This section determines the thickness of a film with (100) faces that brings the minimum direct gap of InCd2CuS4 (I-42m) to 1.23 eV within 0.03 eV. The calculations use PBEsol in Quantum ESPRESSO 7.5. Our calculations admit no settings other than 5.6, 8.5, 11.3 and 14.1 Å.

A first calculation at 14.1 Å returns 0.90 eV.

The search begins at one end of the available settings. The result lies below the target, which points the search inward. The run with 11.3 Å follows and gives 1.01 eV.

The last step goes the right way but not far enough, so we move on to 8.5 Å. It gives 1.22 eV.

This lies within the tolerance, and the search ends after three runs.

The following table lists every run described above, in the order in which it was made.

```
thickness (Å)  minimum direct gap (eV)
14.1                              0.90
11.3                              1.01
8.5                               1.22
```